We search 13 crystals that contain cadmium for a band gap of 0.619 eV, within 0.080 eV, calculating one candidate at a time with PBEsol+D3 in GPAW 26.7.0. Structural relaxation was done separately, with PBE, before these calculations. The mean atomic mass of each candidate is already known and is listed below.

| candidate | structure | mean atomic mass (u) |
|---|---|---|
| Zn2CdTeS2 | Imm2 | 72.5 |
| Cd2AsCl | R-3m | 83.8 |
| Zn2CdTe3 | P3m1 | 104.3 |
| Mg2CdHgSe4 | Pmm2 | 84.7 |
| CdSeO4 | Cmcm | 42.6 |
| CdSnF6 | R-3 | 43.1 |
| Cd2BiCl | R-3m | 117.3 |
| Cd2SeSO8 | Pm | 38.7 |
| Zn2CdHgS4 | P3m1 | 71.5 |
| MgCd2PbO4 | Amm2 | 65.0 |
| InCd | WC type | 113.6 |
| InCd | CsCl type | 113.6 |
| CdHgPCl | Pmm2 | 94.9 |

The choice is guided by earlier results for crystals that contain cadmium, in which a higher mean atomic mass mostly coincides with a smaller band gap.

1. We start with Cd2BiCl, which gives 0.000 eV.
2. The result falls short of the target. The next candidate therefore has a lower mean atomic mass: Zn2CdTe3 (104.3 u), which gives 0.626 eV.

This crystal satisfies the tolerance and is the one looked for, and the search concludes after two runs.